**Locating a crystal of specified ionisation energy among films that contain caesium**

The 9 films that contain caesium considered here are calculated one at a time with LDA in CP2K 2026.2, until one gives an ionisation energy of 8.43 eV within 0.10 eV. The calculations start from structures relaxed beforehand with PBE.

Earlier calculations give the band gap of every candidate, as set out in the following table.

```
candidate         crystal structure    film  band gap (eV)
CsTlICl(110)                   P4mm   3.5 Å          2.816
Cs2CaZnBr6(110)               Fm-3m  15.7 Å          2.494
Cs2HgO2(110)                 I4/mmm   6.4 Å          1.967
Cs2SnI6(111)                  Fm-3m  13.9 Å          0.260
Cs6IClO2(11-20)               P-6m2  12.2 Å          0.847
Cs2SnCl6(111)                 Fm-3m  18.6 Å          2.494
CsRbGeF6(110)                 F-43m  12.7 Å          5.605
Cs2Rb2Se3S3(010)                 Cm  15.9 Å          0.847
Cs2KScCl6(110)                Fm-3m  11.7 Å          3.523
```

The choice is guided by earlier results for films that contain caesium, in which a larger band gap is mostly accompanied by a higher ionisation energy.

Starting with Cs2SnI6(111), one obtains 5.92 eV.

The value lies below the target, so Cs2CaZnBr6(110), whose band gap of 2.494 eV is larger, is calculated next, giving 6.68 eV.

The result falls short of the target. The next candidate is therefore Cs2KScCl6(110), whose band gap is larger at 3.523 eV, and it yields 6.72 eV.

With the result below the target, CsRbGeF6(110) follows, having a band gap of 5.605 eV, which is larger. Its result is 8.36 eV.

As the value meets the target of 8.43 eV within the tolerance, the search ends with this crystal.